**Searching among crystals that contain copper for a target density**

Which of 9 crystals that contain copper has a density of 8.4 g/cm³, within 0.2 g/cm³? The density is calculated for one candidate at a time, with PBE in VASP 6.6.1. The table below lists the candidates together with their mean atomic mass, which is already known.

| candidate | mean atomic mass (u) |
|---|---|
| Na4CuAuP2 (C2/m) | 52 |
| Co2Cu2N (P4/mmm) | 52 |
| Cu3TeS3Cl (R3m) | 56 |
| Zn5CuO6 (P-4m2) | 41 |
| CuAgH2O2 (P-4m2) | 34 |
| Ni3Cu (R-3m) | 60 |
| InCuAg (P3m1) | 95 |
| Ti3Cu4W (I4mm) | 73 |
| Al5Cu3AgAu (Cm) | 63 |

For crystals that contain copper, earlier results indicate that a higher mean atomic mass mostly goes with a higher density, and the choice of candidates is guided by this. We begin with Cu3TeS3Cl, which gives 4.5 g/cm³. The value is below the target, which points to a higher mean atomic mass. Accordingly, InCuAg (mean atomic mass 95 u) is calculated and gives 8.9 g/cm³. The result exceeds the target. The next candidate therefore has a lower mean atomic mass: Ti3Cu4W (73 u), which gives 8.4 g/cm³. The result falls within the tolerance, and the search among the crystals stops here after three runs.